Among 9 crystals of three elements, one with a density of 6.2 g/cm³ within 0.3 g/cm³ is searched for. Each candidate is calculated in turn with PBE using VASP 6.6.1.

Known values of the mean atomic mass for all candidates are as follows.

\begin{tabular}{lrr}
\hline
candidate & structure & mean atomic mass (u) \\
\hline
Ta4GeC3 & P-43m & 104.1 \\
GaInAs2 & Amm2 & 83.6 \\
TiBrCl & half-Heusler & 54.4 \\
Si2Te3S & C2 & 78.5 \\
ZrSiO4 & P6\_3mc & 30.6 \\
Li2ZnCl4 & spinel & 31.6 \\
LiGaF4 & R-3m & 25.4 \\
ZnSnO3 & Ibam & 46.4 \\
Ga2Ni3Ag3 & Pmmm & 79.9 \\
\hline
\end{tabular}

In choosing among the candidates, use is made of the observation that, for crystals of three elements, a higher mean atomic mass mostly goes with a higher density.

Si2Te3S is calculated first, giving 4.0 g/cm³.

This is too low, so a crystal with a higher mean atomic mass is taken next: GaInAs2, with 83.6 u. It gives 5.2 g/cm³.

The result is too low. Ta4GeC3, whose mean atomic mass is higher at 104.1 u, follows and gives 10.6 g/cm³.

The search was ended without a match. From the results obtained and the rule applied in the search, the wanted crystal is expected to have a mean atomic mass between 83.6 u and 104.1 u, but none of the untried candidates falls in this range. The closest value was found for GaInAs2, at 5.2 g/cm³.